The question is which of 13 crystals of four elements reaches a minimum direct gap of 0.90 eV within 0.02 eV. Calculations with PBE+D3 in GPAW address one candidate at a time. The calculations use structures relaxed earlier with PBE+D3(BJ).

The mean atomic mass of each candidate is already known:

```
candidate    structure  mean atomic mass (u)
GaIn3Se3S         P3m1                  85.4
BiSbTeSe2          R3m                 123.3
Bi2TeSeS           R3m                 131.3
GaBPN            P-6m2                  31.4
AlBPN            P-6m2                  20.7
SbAsTeSe2          R3m                  96.4
MgZnH4O4          C2/m                  15.8
CuAuO4F2            C2                  45.3
GaInTeSe           R3m                  97.8
Bi3SbTe3Se3         Pm                 136.8
Zn3CdSn2O6        Pmm2                  53.5
Sb2TeSeS           R3m                  96.4
Sb4Te4SeS           Pm                 110.8
```

For crystals of four elements, earlier results indicate that minimum direct gaps mostly fall as mean atomic masses rise. Candidates are chosen accordingly.

First candidate: Zn3CdSn2O6. Its minimum direct gap is 0.39 eV. The value is too low. GaBPN, with a lower mean atomic mass of 31.4 u, comes next and gives 0.91 eV. With a target of 0.90 eV, this crystal meets the criterion, and no further crystals are needed.